# Finding a crystal with a given maximum zone-centre phonon frequency without LO shift among crystals that contain bismuth

The target is a maximum zone-centre phonon frequency without LO shift of 872 cm⁻¹, with a tolerance of 30 cm⁻¹. There are 12 crystals that contain bismuth to choose from. We calculate them one at a time, with AM05 in SIESTA 5.4.2. The mean atomic mass does not need to be calculated. The table below gives it for every candidate.

```
candidate	mean atomic mass (u)
NaBiO2 (C2/c)	65.99
TlBiTeSe (C2/m)	154.98
KTiBiO4 (P4/nmm)	51.42
Li3LaBiP (P3m1)	66.61
Ca3BiCl3 (Pm-3m)	62.22
KCaZrBiO6 (F-43m)	47.54
Ga2BiAs (P-4m2)	105.84
NaBiSeS (R3m)	85.75
CdSiBi2 (I-42d)	139.61
LaBi3 (Cu3Au type)	191.46
CoBi (NiAs type)	133.96
Li2HgBi (F-43m)	105.86
```

The mean atomic mass is a good guide here. For crystals that contain bismuth, earlier results show that a higher mean atomic mass mostly means a lower maximum zone-centre phonon frequency without LO shift. We choose candidates with this in mind. The first candidate is NaBiSeS. Its maximum zone-centre phonon frequency without LO shift comes out as 223 cm⁻¹. This result is too low. So we pick a crystal with a lower mean atomic mass. We choose KTiBiO4, whose mean atomic mass is 51.42 u. It gives 861 cm⁻¹. This crystal fits. The search is over.